The search looked for a maximum gap near the Fermi level of 0.797 eV, within 0.040 eV, among 9 point defects in crystals that contain magnesium. Each candidate was calculated in turn in CP2K 2026.2 at the LDA level.

The following table lists the distance to the site's neighbours of every candidate, as obtained in earlier calculations.

```
candidate    crystal structure                                                                defect  mean distance to neighbours (Å)
Mg2Ti3O8                P6_3mc                                            Ag-doped, cell of 26 atoms                           2.0965
MgZn3Hg2Te6                 Cm                                                              16.7% As                           2.5219
Mg2ZnO3                   P3m1                                                              8.33% Al                           1.7964
MgZnAl4O8                F-43m                                            Cl-doped, cell of 28 atoms                           2.3588
MgHgS2                     R3m  Ga-doped, +1.5% biaxial strain in the (0001) plane, cell of 28 atoms                           2.3080
Mg2Zn2CdO5                  Cm                                                               16.7% Y                           2.1161
MgZn5O6                     R3                                                              16.7% Cl                           2.4174
MgSc2Se4              I4_1/amd                                            Cu-doped, cell of 28 atoms                           2.3976
Mg2InCuS4                I-42m                                            Cd-doped, cell of 32 atoms                           2.5129
```

For point defects in crystals that contain magnesium, earlier results indicated that the maximum gap near the Fermi level was mostly smaller where the distance to the site's neighbours was larger. This rule guided the search.

1. Cl-doped MgZnAl4O8 was calculated first. Its maximum gap near the Fermi level was 4.089 eV.
2. Since the value exceeded the target, the next candidate was MgZn3Hg2Te6 with 16.7% As, with a larger distance to the site's neighbours of 2.5219 Å. Its result was 0.244 eV.
3. A linear estimate from the last two results placed the target near a distance to the site's neighbours of 2.4984 Å. The closest candidate left was Cd-doped Mg2InCuS4, with 2.5129 Å, which gave 0.773 eV.

This crystal matched the target of 0.797 eV, and the search was ended after three runs.